Given 14 crystals of space group Cm that contain sulfur, we look for one whose density equals 6.93 g/cm³ within 0.20 g/cm³, calculating candidates one by one with PBEsol in GPAW 26.7.0.

For all candidates, the mean atomic mass is available beforehand:

| candidate | mean atomic mass (u) |
|---|---|
| Cd2SeS | 84 |
| GeSnSeS | 76 |
| Mg5PbSe3S3 | 55 |
| Mg2Cd6Te3Se4S | 91 |
| Zn2SeS | 60 |
| Hg2SeS | 128 |
| Zn2Cd2Te3S | 96 |
| Ge2SeS | 64 |
| ZnHg3S4 | 99 |
| Zn3Cd3SeS5 | 64 |
| Na2TiZnSe3S | 54 |
| Ge4TeSe2S5 | 61 |
| Ge2SnS3 | 60 |
| Au2HgSiTe3S | 130 |

Earlier results for crystals of space group Cm that contain sulfur show that those with a higher mean atomic mass mostly have a higher density. This guides the choice of the next candidate. Start with Ge4TeSe2S5. The result is 4.89 g/cm³. The result is below target, so a higher mean atomic mass is called for. ZnHg3S4 has 99 u and comes out at 6.92 g/cm³. Since this agrees with the target 6.93 g/cm³, the crystal sought has been found.